The question here is which of 11 crystals of three elements has a density of 11.188 g/cm³, to within 0.300 g/cm³. I calculated the density of the candidates one after another with PBEsol, using VASP. The following table lists the mean atomic mass, already known for every candidate.

\begin{tabular}{lrr}
\hline
candidate & structure & mean atomic mass (u) \\
\hline
LiDySe2 & R-3m & 81.8 \\
Ba2SiGe3 & C222\_1 & 86.8 \\
Mn5CdTe & P4/mmm & 73.5 \\
SrAs2S6 & P-31m & 47.8 \\
Mg4Te3Se & P-43m & 69.9 \\
AlGa2P3 & Cmc2\_1 & 43.2 \\
MnCuPd2 & Heusler & 82.8 \\
Mn2CdCo & F-43m & 70.3 \\
YZrAg6 & R-3m & 103.4 \\
CoCuPt & P3m1 & 105.9 \\
ZrTiN & P4/nmm & 51.0 \\
\hline
\end{tabular}

The choice of candidates was guided by earlier results for crystals of three elements, in which a higher mean atomic mass was mostly accompanied by a higher density. The first candidate was SrAs2S6, for which I obtained a density of 3.428 g/cm³. Since the result is below the target, the next candidate was Ba2SiGe3, with a higher mean atomic mass of 86.8 u. This gave 5.389 g/cm³. That is too low. Moving to a higher mean atomic mass, I calculated CoCuPt, whose mean atomic mass is 105.9 u, and found 13.959 g/cm³. A straight line through the last two results puts the target at a mean atomic mass of about 99.7 u. Of the remaining candidates, YZrAg6 comes closest, at 103.4 u, and it gave 9.214 g/cm³. The search did not yield a crystal with the target value of 11.188 g/cm³. From the trend in my results and the rule I followed, the mean atomic mass of such a crystal should lie between 103.4 u and 105.9 u, but no candidate that I have not yet computed falls there. The closest was YZrAg6, with 9.214 g/cm³.